## Adjusting the density of Ag5AsBr2 (R-3m) by varying the pressure

Target: a density of 7.47 g/cm³ for Ag5AsBr2 (R-3m), within 0.01 g/cm³, reached by adjusting the pressure. Method: PET-OMAD-S, in UPET. We can perform runs at 0, 0.5, 1 and 1.5 GPa, but at no other settings.

A first calculation at 0 GPa returns 7.29 g/cm³. The present result is too low, and pressure raises the density. This points to 0.5 GPa as the next setting. There the value comes out at 7.36 g/cm³.

Assuming a straight-line dependence through the last two runs, the target would be met at about 1.29 GPa. At 1.5 GPa, the nearest available setting, the result is 7.51 g/cm³. The last two runs, joined by a straight line, point to roughly 1.23 GPa. The closest setting that can be used is 1 GPa, and it yields 7.44 g/cm³. No available setting meets the target. The neighbouring settings 1 GPa and 1.5 GPa give results on either side of 7.47 g/cm³, yet both fall outside the tolerance. Of the two, 1 GPa comes closest at 7.44 g/cm³, and linear interpolation places the target at about 1.21 GPa.